To identify a crystal with an estimated Vickers hardness of 7.02 GPa (tolerance 0.30 GPa) among 11 crystals that contain germanium, GFN1-xTB calculations were run in tblite for one candidate at a time.

Values of the mean nearest-neighbour distance from earlier calculations are given for all candidates in the table that follows.

| candidate | mean nearest-neighbour distance (Å) |
|---|---|
| Si2GeSn3 (I-4m2) | 2.581 |
| Si5Ge3Sn2 (Cm) | 2.454 |
| Ge7C5 (R3) | 1.880 |
| Si4GeC5 (I-4m2) | 1.944 |
| Si3Ge3Sn2 (P3m1) | 2.502 |
| Ge3C (P-4m2) | 2.230 |
| Si4Ge5Sn (I-4) | 2.471 |
| Si3Ge5 (P-43m) | 2.473 |
| GeSn (P-3m1) | 2.606 |
| Si3GeSn4 (Cm) | 2.490 |
| Ge3C (R3m) | 2.175 |

Earlier results for crystals that contain germanium showed that those with a larger mean nearest-neighbour distance mostly had a lower estimated Vickers hardness. This guided the choice of candidates.

1. The first candidate was Si4GeC5, for which the estimated Vickers hardness came out as 19.89 GPa.
2. The result was too high, so a crystal with a larger mean nearest-neighbour distance was chosen next: Si2GeSn3, with a mean nearest-neighbour distance of 2.581 Å. It gave 3.25 GPa.
3. The straight line through the previous two results reached the target at a mean nearest-neighbour distance of about 2.437 Å. Among those left, Si5Ge3Sn2 was nearest, at 2.454 Å, and its result was 5.28 GPa.
4. The value was below the target. A crystal with a smaller mean nearest-neighbour distance, Ge3C (P-4m2) at 2.230 Å, was calculated next and yielded 7.04 GPa.

This matched the target of 7.02 GPa within the tolerance, so this crystal was the one being looked for.